# Search for a target volume per atom among crystals of space group I4/mmm

Among 11 crystals of space group I4/mmm, we searched for one with a volume per atom of 42.98 Å³ to within 0.60 Å³. Each candidate was calculated in turn with PET-MAD-S 1.6 as implemented in UPET 0.3.1. The table below gives the known mean atomic mass for each candidate.

```json
[
  {"candidate": "Zr2TaC2N", "mean atomic mass (u)": 67},
  {"candidate": "Ti4AlSi3", "mean atomic mass (u)": 38},
  {"candidate": "ZrAgGe", "mean atomic mass (u)": 91},
  {"candidate": "Ta3Nb2C5", "mean atomic mass (u)": 79},
  {"candidate": "SrN2", "mean atomic mass (u)": 39},
  {"candidate": "NbPd3", "mean atomic mass (u)": 103},
  {"candidate": "V2Al", "mean atomic mass (u)": 43},
  {"candidate": "LaPd2Ge2", "mean atomic mass (u)": 99},
  {"candidate": "RbI3", "mean atomic mass (u)": 117},
  {"candidate": "Cu5Ag3", "mean atomic mass (u)": 80},
  {"candidate": "Sn4PbSe5", "mean atomic mass (u)": 108}
]
```

For crystals of space group I4/mmm, earlier results indicate that the volume per atom is mostly larger where the mean atomic mass is higher. The choice of candidates follows this trend.

The first calculation, for V2Al, gave 14.07 Å³. To raise the result, the next candidate needed a higher mean atomic mass. Sn4PbSe5, with 108 u, gave 27.87 Å³. Since the value was below the target, we chose a crystal with a higher mean atomic mass. The choice was RbI3, at 117 u, which gave 43.32 Å³. The target was reached with RbI3, at 43.32 Å³.